**Searching crystals that contain gallium for a given minimum direct gap**

Which of the 10 crystals that contain gallium has a minimum direct gap of 0.7 eV, give or take 0.1 eV? I checked one candidate at a time with r2SCAN+D4 calculations in VASP 6.6.1. Before these calculations, I relaxed the structures with r2SCAN+D3(BJ). The mean atomic mass was already known for every candidate, as listed below.

| candidate | mean atomic mass (u) |
|---|---|
| GaInTeSe (R3m) | 97.78 |
| AlGa2BAs4 (Pmm2) | 59.62 |
| Ga5In3Se6S2 (P3m1) | 76.94 |
| GaSe (P-6m2) | 74.35 |
| Ga6Se5S (Cm) | 70.44 |
| GaInSe2 (P3m1) | 85.62 |
| Ga8Se7S (Pm) | 71.42 |
| MgGa2SiO6 (P-6m2) | 28.78 |
| Ga4TeSe3 (P3m1) | 80.43 |
| Ga4Tl4Se7S (P3m1) | 105.08 |

Earlier results for crystals that contain gallium show that those with a higher mean atomic mass mostly have a smaller minimum direct gap, so I used that to guide the choice. GaSe came first and gave 1.4 eV. With the result too high, Ga4Tl4Se7S came next because of its higher mean atomic mass (105.08 u). It gave 0.4 eV. Going by a straight line through the last two results, a mean atomic mass of about 95.86 u should hit the target. That made GaInTeSe, with 97.78 u, the next choice, and it gave 0.4 eV. To bring the value up, I chose Ga4TeSe3, with a lower mean atomic mass of 80.43 u, and it gave 1.0 eV. The last two results, joined by a straight line, point to a mean atomic mass of about 89.11 u. Among those left, GaInSe2 is closest with 85.62 u. Its result was 0.9 eV. Unfortunately, the search ended without finding it. What the results and the search rule point to is a mean atomic mass between 85.62 u and 97.78 u, and there is no untested candidate left in that range. The closest value was that of GaInSe2, at 0.9 eV.